Using SevenNet-0 in SevenNet 0.13.0, we look for the share of Cd replaced by Mg at which In2Cd3SiO8 (Cm) has a lattice parameter a of 18.21 Å, give or take 0.06 Å. Calculations are only available at the following settings: 0, 33.3, 66.7 and 100 %.

We start at 100 %, which gives 17.00 Å. A first run at the outermost setting gave a value that was too low. The only way to go from there is toward the other end, so we tried 66.7 % next and got 17.53 Å.

A straight line through the last two runs reaches the target at about 24 %. The nearest available setting is 33.3 %, which gives 17.64 Å. That moved in the right direction, though not far enough. The next run is at 0 %, further on, and gives 18.23 Å. This meets the target of 18.21 Å within the tolerance, so no further runs are needed.